# Identifying a crystal among crystals that contain nickel with a required density

The aim is to find, among 13 crystals that contain nickel, a crystal whose density is 5.256 g/cm³ to within 0.200 g/cm³. Candidates are calculated one after another using r2SCAN+rVV10 in the unnamed plane-wave code.

Each candidate is listed below together with its known mean atomic mass.

```json
[
  {"candidate": "HfNiGe", "structure": "P6_3mc", "mean atomic mass (u)": 103},
  {"candidate": "LiNi8", "structure": "I4/mmm", "mean atomic mass (u)": 53},
  {"candidate": "TiNiGe", "structure": "half-Heusler", "mean atomic mass (u)": 60},
  {"candidate": "NiRuGe2", "structure": "P2_1", "mean atomic mass (u)": 76},
  {"candidate": "NiPdSi4", "structure": "P4/mmm", "mean atomic mass (u)": 46},
  {"candidate": "MnNi2Sn", "structure": "Heusler", "mean atomic mass (u)": 73},
  {"candidate": "NiPt", "structure": "P4/mmm", "mean atomic mass (u)": 127},
  {"candidate": "NiPb3P4", "structure": "I-42m", "mean atomic mass (u)": 101},
  {"candidate": "FeNi", "structure": "CsCl type", "mean atomic mass (u)": 57},
  {"candidate": "ZrNiGe", "structure": "P6_3mc", "mean atomic mass (u)": 74},
  {"candidate": "Ni2SiGe", "structure": "Pmc2_1", "mean atomic mass (u)": 55},
  {"candidate": "TaNiSi4", "structure": "R-3m", "mean atomic mass (u)": 59},
  {"candidate": "NiO2", "structure": "I4_1/amd", "mean atomic mass (u)": 30}
]
```

Earlier results for crystals that contain nickel show that those with a higher mean atomic mass mostly also have a higher density. This relation guides the choice of the next candidate. For the first candidate, LiNi8, the density comes out as 8.426 g/cm³. The result is too high, so a crystal with a lower mean atomic mass is taken next: NiO2, with a mean atomic mass of 30 u. It gives 5.196 g/cm³. This candidate satisfies the target within the tolerance, which completes the search after two runs.